**A wanted mean nearest-neighbour distance for Ni2SiGe (Pmc2_1) by adjusting the shear strain between [010] and [001]**

The aim is the shear strain between [010] and [001] at which Ni2SiGe (Pmc2_1) has a mean nearest-neighbour distance of 2.3067 Å, to within 0.0006 Å. Calculations use PBE in VASP 6.6.1. Only the settings 0, +2.25, +4.5 and +6.75 % are available for calculation, and no values in between can be run.

The search begins at 0 %, with a result of 2.3180 Å. The first run used the setting at one end of the range, and its result was too high. Only settings on one side remain, so the next run used +4.5 %, which gave 2.3138 Å. The step helped but fell short. Further on, at +6.75 %, the result is 2.3070 Å. This is within the tolerance. The search is complete after three runs.